The formation energy is to be calculated, candidate by candidate, for 10 crystals of space group P4/mmm until one matches −1.46 eV/atom within 0.10 eV/atom. All runs use r2SCAN in VASP. Each candidate's mean atomic mass, known in advance, is given in the table.

```json
[
  {"candidate": "Ti2SnPb3O9", "mean atomic mass (u)": 65.3},
  {"candidate": "PdPtW6", "mean atomic mass (u)": 175.6},
  {"candidate": "LaAl2SbO6", "mean atomic mass (u)": 41.1},
  {"candidate": "Cd7Ge", "mean atomic mass (u)": 107.4},
  {"candidate": "AlInP2", "mean atomic mass (u)": 50.9},
  {"candidate": "Cs2AuPCl6", "mean atomic mass (u)": 70.6},
  {"candidate": "Ca2ScVO6", "mean atomic mass (u)": 27.2},
  {"candidate": "MnFePd6", "mean atomic mass (u)": 93.7},
  {"candidate": "GeSn3Se4", "mean atomic mass (u)": 93.1},
  {"candidate": "Al3Ni2Rh", "mean atomic mass (u)": 50.2}
]
```

The choice of the next candidate follows a trend seen in earlier results for crystals of space group P4/mmm: a higher mean atomic mass mostly accompanies a higher formation energy.

The first candidate is AlInP2, with a formation energy of −0.15 eV/atom. Since the value lies above the target, we choose LaAl2SbO6, a crystal with a lower mean atomic mass (41.1 u). It returns −2.86 eV/atom. A straight line through the last two results puts the target at a mean atomic mass of about 46.2 u. Of the remaining candidates, Al3Ni2Rh comes nearest (50.2 u) and gives −0.84 eV/atom. Within the candidate set, the search yields no hit. The expected mean atomic mass of the wanted crystal, inferred from the results and the guiding rule, lies between 41.1 u and 50.2 u. No untried candidate falls in this range. The closest computed value is −0.84 eV/atom, for Al3Ni2Rh.